A search among crystals of four elements for a chosen effective electron mass

We search 16 crystals of four elements for a crystal whose effective electron mass is 0.750 mₑ to within 0.040 mₑ. Each candidate is calculated separately with PBEsol, using CP2K 2026.2.

The table below gives the band gap for each candidate, taken from earlier calculations.

| candidate | structure | band gap (eV) |
|---|---|---|
| Cd2PbTe2Se | Cm | 0.702 |
| AlGa2SbP2 | I-4m2 | 0.375 |
| ScGa2BP4 | Pm | 0.534 |
| NaMgCuTe2 | P-4m2 | 0.811 |
| ScAlCu2O4 | P-3m1 | 1.711 |
| ZrTiGe2O6 | Pmm2 | 1.524 |
| LuYCl3F3 | Fmm2 | 4.169 |
| CaTa4Sn3O14 | R-3m | 1.385 |
| NaLaHf2O6 | Fm-3m | 3.068 |
| KTeCN | Pbcm | 2.582 |
| LuYV2O8 | I-4m2 | 2.873 |
| BaCaZr2O6 | Amm2 | 3.282 |
| Y2TaNbO8 | C2 | 3.568 |
| TaNbAg2O6 | R-3 | 1.252 |
| BaSr2Sn3O9 | P-3m1 | 0.461 |
| ScGaIn2N4 | R-3m | 1.075 |

We can use a trend from earlier results for crystals of four elements: those with a larger band gap mostly show a larger effective electron mass.

The first candidate is ScGaIn2N4, and its effective electron mass comes out as 0.277 mₑ. This is too low, so we move to a crystal with a larger band gap: ScAlCu2O4, with 1.711 eV. It gives 0.592 mₑ. The result lies below the target, so we pick KTeCN, whose band gap of 2.582 eV is larger. Its result is 0.771 mₑ. This matches the target of 0.750 mₑ within the tolerance, so this crystal is the one we were looking for, found after three runs.